Tuning the maximum zone-centre phonon frequency without LO shift of Ca2OsH6 (Fm-3m) through the biaxial strain in the (110) plane

The target for Ca2OsH6 (Fm-3m) is a maximum zone-centre phonon frequency without LO shift of 1928.5 cm⁻¹, within 0.6 cm⁻¹. The setting to find is the biaxial strain in the (110) plane, and PBEsol calculations in GPAW 26.7.0 are used for it. The available settings are -1, 0, +1 and +2 %, and no others.

A first run at 0 % comes out at 1933.1 cm⁻¹. That is too high. One run alone does not tell which way to go, so the next is at -1 %. It gives 1936.4 cm⁻¹.

Going by a straight line through the last two results, the target should be near +1.4 %. At +1 %, the nearest setting, we get 1928.7 cm⁻¹. This meets the target, and we stop.